Using revPBE in SIESTA 5.4.2, we looked for the biaxial strain in the (001) plane at which the density of BaSnO3 (cubic perovskite) comes to 6.60 g/cm³, allowing a deviation of 0.01 g/cm³. The available runs are restricted to -0.5, 0, +0.5 and +1 %, and intermediate settings were not computed.

Starting at 0 %, we obtain 6.70 g/cm³. Given that stretching a crystal usually lowers its density, a value that is too high points toward +0.5 %, and the run there gave 6.65 g/cm³. By a linear estimate from the last two results the target lies near +1.00 %, so the next run was at +1 %, the closest available, giving 6.60 g/cm³. The target, 6.60 g/cm³, is thus reached within the tolerance after three runs, and the search ends.